The aim is to identify which of 13 crystals of space group Pnma has a volume per atom of 25.143 Å³, within 0.700 Å³. The volume per atom is calculated for one candidate at a time, using PBEsol in VASP. For all candidates, the mean atomic mass is available in advance. The values are as follows.

```
candidate  mean atomic mass (u)
LaFeO3                     48.6
PbCO3                      53.4
LiScO2                     21.0
IrSi                      110.2
SnSe                       98.8
Ti2O3                      28.7
Fe2NiB                     45.3
LuGaO3                     58.5
NiSi                       43.4
LiVPO5                     21.1
Y3Ru                       91.9
CsCNO                      43.7
Rb2S                       67.7
```

Previous calculations on crystals of space group Pnma show a tendency for the volume per atom to be larger when the mean atomic mass is higher. This tendency informs the choice of the next candidate. For Ti2O3, the first crystal considered, the calculation gives 8.870 Å³. Being below the target, this result points to a crystal with a higher mean atomic mass. Y3Ru, whose mean atomic mass is 91.9 u, gives 25.622 Å³. This crystal is therefore the one sought, and the search ends after two runs.